At which pressure does the minimum direct gap of SrO (rock salt) come to 5.788 eV, within 0.007 eV? We answer this with PBE0@PBE calculations in GPAW 26.7.0. Before these calculations, the structures had been relaxed with PBEsol. Only the following settings can be computed: 0, 3, 6 and 12 GPa.

First run: at 0 GPa, the value is 5.837 eV.

An extreme setting was tried first. The value there is too high. Only one direction is left open. Setting 6 GPa is run next. It yields 5.765 eV.

Draw a straight line through the last two points. It meets the target near 4.1 GPa. At 3 GPa, the closest setting, we get 5.801 eV.

No available setting meets the target of 5.788 eV. It falls between the results for 3 GPa and 6 GPa. These two settings are neighbours. Neither is close enough. The nearer one is 3 GPa at 5.801 eV. Linear interpolation puts the target near 4.1 GPa.